**Determination of the pressure that gives In4SbAsP2 (P-4m2) a specified volume per atom**

The aim is to determine at which pressure the volume per atom of In4SbAsP2 (P-4m2) reaches 25.964 Å³, within 0.100 Å³. This is addressed with calculations at the PBE+D4 level in CP2K. Calculations are available only at 0, 2, 4, 6 and 8 GPa.

The first run, at 0 GPa, gives 28.763 Å³.

The value obtained so far is too high. Since pressure lowers the volume per atom, the next setting is 4 GPa, which gives 26.997 Å³.

A straight line through the two most recent results suggests the target near 6.3 GPa. The closest available setting is at 6 GPa, and there the value is 26.303 Å³.

The change was in the right direction, though insufficient. Continuing further, a run at 8 GPa gives 25.701 Å³.

Although 25.964 Å³ lies between the results for 6 GPa and 8 GPa, which are adjacent among the available settings, both results lie outside the tolerance. The best available setting is therefore 8 GPa, with 25.701 Å³. Linear interpolation between the two gives approximately 7.1 GPa as the point where the target would be met.